### Finding a wanted longitudinal speed of sound among crystals that contain molybdenum

Target: a longitudinal speed of sound of 5.7 km/s, within 0.1 km/s, among 13 crystals that contain molybdenum. Candidates are computed in turn with PBEsol in the unnamed code. Earlier calculations already provide the mean nearest-neighbour distances of the candidates, shown here:

```
candidate	mean nearest-neighbour distance (Å)
Mo2SbAs (P-6m2)	2.58
NbIr2Mo5 (P-4m2)	2.55
V3MoSi2 (Fmm2)	2.46
RuWMo2 (Heusler)	2.69
Hf2NbMo3N6 (P-62m)	2.19
TiMoGe (P-62m)	2.58
VMoC2 (R-3m)	2.10
Hf3MoN4 (Cmmm)	2.21
MoC (WC type)	2.18
ZrMoSi (Fmmm)	2.60
WMoB (P3m1)	2.15
RuMoSiC (P3m1)	2.22
Mo3Si (Pm-3n)	2.50
```

Among crystals that contain molybdenum, those whose mean nearest-neighbour distance is larger have mostly shown a lower longitudinal speed of sound in earlier results. The search uses this as a guide. The first candidate, V3MoSi2, gives 7.6 km/s. This is too high. The next candidate should have a larger mean nearest-neighbour distance. RuWMo2, at 2.69 Å, gives 5.7 km/s. This is the crystal that was wanted, and the search ends.